Task: among 14 crystals of space group P4/mmm, find one with a Young's modulus of 87 GPa, within 20 GPa. Each candidate is calculated in turn with PBEsol in VASP.

The volume per atom of every candidate is known from earlier calculations. Here they are.

```json
[
  {"candidate": "CsLiBr2", "volume per atom (Å³)": 37.752},
  {"candidate": "CuAgBr2", "volume per atom (Å³)": 20.794},
  {"candidate": "TiNiSi4", "volume per atom (Å³)": 14.434},
  {"candidate": "Zn4InAs3", "volume per atom (Å³)": 20.235},
  {"candidate": "HfTa3C4", "volume per atom (Å³)": 11.231},
  {"candidate": "RbZn4As3", "volume per atom (Å³)": 21.815},
  {"candidate": "CsKCl2", "volume per atom (Å³)": 36.726},
  {"candidate": "AlMo3", "volume per atom (Å³)": 15.166},
  {"candidate": "Ge4TeSe2S", "volume per atom (Å³)": 22.070},
  {"candidate": "BaPbSe2", "volume per atom (Å³)": 31.894},
  {"candidate": "TaPt", "volume per atom (Å³)": 15.874},
  {"candidate": "CsZn4AsN2", "volume per atom (Å³)": 17.128},
  {"candidate": "ZrTiN2", "volume per atom (Å³)": 10.708},
  {"candidate": "NbCu2Ir", "volume per atom (Å³)": 13.730}
]
```

Earlier results for crystals of space group P4/mmm show that a larger volume per atom mostly goes with a lower Young's modulus. We use this to choose.

The first candidate is ZrTiN2. Its Young's modulus comes out as 429 GPa. The value is too high. A larger volume per atom should help, so we try BaPbSe2 (31.894 Å³). It gives 58 GPa. Below the target. The next candidate, RbZn4As3, has a smaller volume per atom of 21.815 Å³. It gives 51 GPa. RbZn4As3 went the wrong way, against the rule of thumb. The volume per atom alone does not decide the result. We continue. With the last result too low, Zn4InAs3 is chosen next for its smaller volume per atom of 20.235 Å³. Its calculation gives 35 GPa. The rule of thumb did not hold for Zn4InAs3. Its result moved away from the target. The volume per atom is not all that counts. The search goes on. Being below the target, this result leads us to CsZn4AsN2, which has a smaller volume per atom of 17.128 Å³. The calculation returns 67 GPa. This crystal matches the target. The search ends.